Here the goal is a maximum zone-centre phonon frequency without LO shift of 770.69 cm⁻¹ for GaN (wurtzite), to within 3.00 cm⁻¹, by adjusting the biaxial strain in the (11-20) plane. I did the calculations with Tersoff in LAMMPS. Keep in mind that I can only compute at -1.5, 0, +1.5 and +3 %.

I started at 0 % and got 787.83 cm⁻¹. That is too high, and one run doesn't tell me which way to go, so I made a second run at +1.5 %. It gives 771.12 cm⁻¹. That is within the tolerance, so I stopped there.